For SiGe2C (P3m1), the mean nearest-neighbour distance should come to 2.077 Å, within 0.004 Å. Calculations with r2SCAN in GPAW determine the pressure needed. Calculations are available only at the following settings: 0, 4, 8, 12 and 16 GPa.

We start at 0 GPa and obtain 2.136 Å.

The value so far is too high. Since pressure usually brings the atoms closer together, the next run moves to 4 GPa, which gives 2.113 Å.

A straight line through the last two runs reaches the target at about 10.3 GPa. The nearest available setting is 12 GPa, which gives 2.076 Å.

The result is close enough to the target of 2.077 Å, and the search stops here.